**Matching a wanted band gap within crystals that contain sodium**

Among 11 crystals that contain sodium, one with a band gap of 2.360 eV, within 0.200 eV, is sought. Calculations use vdW-DF in SIESTA, for one candidate at a time.

Earlier calculations provide the mean nearest-neighbour distance for each candidate, as listed in the table.

```
candidate	structure	mean nearest-neighbour distance (Å)
NaAuTe	P6_3/mmc	3.02
Na2Au2TeSe	Amm2	2.88
NaBS2	R3m	2.09
NaLi2Ag2F5	Imm2	2.24
Na3Ag2F5	Immm	2.41
RbNaGeF6	P3m1	2.05
Na2LiAg2F5	Imm2	2.33
NaScO2	I4_1/amd	2.15
NaLiI6O16	P-4	1.98
NaI3O8	P-4	1.99
NaReO4	I4_1/amd	1.86
```

For crystals that contain sodium, a larger mean nearest-neighbour distance mostly goes with a smaller band gap. The search uses this trend to pick candidates. For NaLi2Ag2F5, the first candidate, the band gap is 1.195 eV. This lies below the target. We therefore try NaLiI6O16, whose mean nearest-neighbour distance is smaller, at 1.98 Å. Its result is 2.313 eV. The crystal matches the target within the tolerance. The search ends.